Which of 12 crystals that contain cobalt has a mean nearest-neighbour distance of 2.5089 Å, within 0.0200 Å? I worked through them one at a time with LDA calculations in CP2K. I started from the mean atomic mass, which is known for all candidates:

```
candidate       structure  mean atomic mass (u)
Co2Ni2SiGe           P3m1                 55.99
Na3InCo2O6           C2/m                 33.14
Al2CoAg            P4/mmm                 55.19
Co3Ni3Sn4Te2S2         Cm                 81.93
CoNiSbI              P3m1                 91.57
CoNi4Si10            R-3m                 38.30
Co3SiSn3               Cm                 80.14
ZrCo2Si2           I4/mmm                 53.05
CoNiO2               R-3m                 37.41
CoNiPI               P3m1                 68.88
Co3NiSi4               R3                 43.48
Co2NiS4            spinel                 43.54
```

Earlier results for crystals that contain cobalt suggest that the mean nearest-neighbour distance is mostly larger when the mean atomic mass is higher. That guided my choice. The first run, on CoNi4Si10, gives 2.2815 Å. To bring the value up, Co2Ni2SiGe is chosen for its higher mean atomic mass (55.99 u). Result: 2.2936 Å. That is too low. The next candidate has a higher mean atomic mass. It is Co3SiSn3, at 80.14 u, and it gives 2.3673 Å. The value is too low, so CoNiSbI is tried next for its higher mean atomic mass of 91.57 u. It gives 2.4941 Å. That matches 2.5089 Å, so this is the crystal I was after, found in four runs.